### Target minimum direct gap for AlGa2InO6 (R3): search over the biaxial strain in the (0001) plane

The aim is to find the biaxial strain in the (0001) plane at which AlGa2InO6 (R3) has a minimum direct gap of 2.58 eV, to within 0.01 eV. Calculations use LDA in CP2K 2026.2. Relaxation of the structures was done earlier with PBE, not with the method used here. Runs are possible only at -3, -2, -1 and 0 %.

The first run, at 0 %, gives 2.37 eV.

The first run used a setting at one end of the range. Its result was too low. Only settings on one side remain, so the next run uses -2 %. It gives 2.58 eV.

This lies within the tolerance. The search stops here, after two runs.